Task: find the biaxial strain in the (110) plane at which the density of LiCl (rock salt) reaches 2.03 g/cm³, within 0.01 g/cm³. We answer this with PBEsol calculations in Quantum ESPRESSO 7.5. The available settings are 0, +1.5, +3 and +4.5 %. No other values can be used.

At +1.5 %, the first run gives 2.12 g/cm³. So far the result is too high. We use a known fact here: stretching a crystal usually lowers its density. This points to +3 %, which gives 2.07 g/cm³. A straight line through the last two points crosses the target near +4.2 %. The closest setting we can run is +4.5 %. It gives 2.03 g/cm³. This is close enough to 2.03 g/cm³. We stop after three runs.